Solution sheet: biaxial strain in the (0001) plane and the mean nearest-neighbour distance of ZnAl2 (P-3m1)

At which biaxial strain in the (0001) plane does the mean nearest-neighbour distance of ZnAl2 (P-3m1) reach 2.7670 Å, within 0.0040 Å? Calculations with PBE in GPAW answer this. The available settings are -3, -2, -1 and 0 %, and no others.

The calculation at 0 % comes first. It gives 2.8256 Å. The result is too high. Recall that stretching a crystal usually moves its atoms apart. We therefore try −1 % and get 2.7974 Å.

A straight line through the last two runs reaches the target at about −2.1 %. The nearest available setting is −2 %. It gives 2.7691 Å. The value lies within the tolerance, so we stop.